## Matching a required shear modulus within crystals that contain nickel

We search 13 crystals that contain nickel for one with a shear modulus of 79.4 GPa to within 2.0 GPa, computing each candidate in turn with MEAM in LAMMPS 22 Jul 2025.

Earlier calculations give the volume per atom of each candidate:

```
candidate,structure,volume per atom (Å³)
Fe2Co2Ni,I4mm,11.4
Ni7Pd,Pmmm,11.5
Fe5Ni,R-3m,13.6
Al2CoNi,P2_1,12.5
NiPd5,P-3m1,14.2
Fe2CoNi3,C2,11.4
MnFe2Ni5,Cmmm,11.4
MnFeCo3Ni3,P4mm,11.2
CoNi,P4/mmm,11.0
FeCoNi6,Cmmm,11.1
Co3Ni,Cu3Au type,11.0
Ti3Al2Ni3,Pm,13.8
Fe4CoNi,Amm2,11.6
```

Prior data on crystals that contain nickel link a larger volume per atom with a lower shear modulus in most cases. This relation directs the search. For MnFe2Ni5, the first candidate, the shear modulus comes out as 70.0 GPa. The value is too low. Next comes CoNi, with a smaller volume per atom of 11.0 Å³, giving 96.8 GPa. Since the value lies above the target, we choose MnFeCo3Ni3, a crystal with a larger volume per atom (11.2 Å³). It returns 79.2 GPa. This is the crystal sought, and the search ends after three runs.